Target: a density of 4.71 g/cm³ ± 0.01 g/cm³ for CsCdI2Cl (Pmmm), by adjusting the biaxial strain in the (010) plane. Calculations: PET-MAD-S 1.6, UPET. Only the settings -1, -0.5, 0, +0.5 and +1 % are available for runs.

The search begins at -0.5 %, with a result of 4.79 g/cm³.

The current result is too high, and stretching a crystal usually lowers its density. The search therefore moves to 0 % and obtains 4.75 g/cm³.

A linear estimate from the last two points puts the target near +0.50 %. We run at +0.5 %, the closest setting, and get 4.72 g/cm³.

This meets the target of 4.71 g/cm³ within tolerance, and the search ends after three runs in total.